At which thickness of a film with (110) faces does K2O (antifluorite) have a band gap of 1.108 eV, within 0.006 eV? The calculations below, done with PBE+D3(BJ) in CP2K, answer this. The crystal structures had been relaxed with r2SCAN before these calculations. The available settings for runs are 4.5, 6.7, 9 and 11.2 Å, and no others.

At 6.7 Å, the first run gives 0.986 eV. This is below the target, and the direction is not yet known. A second run at 4.5 Å gives 0.944 eV. Wrong direction. The next run is at 11.2 Å, on the opposite side, and gives 1.121 eV. The results at 6.7 Å and 11.2 Å bracket the target. At 9 Å, between them, the value is 1.107 eV. That is within the tolerance of the target, so the search ends here.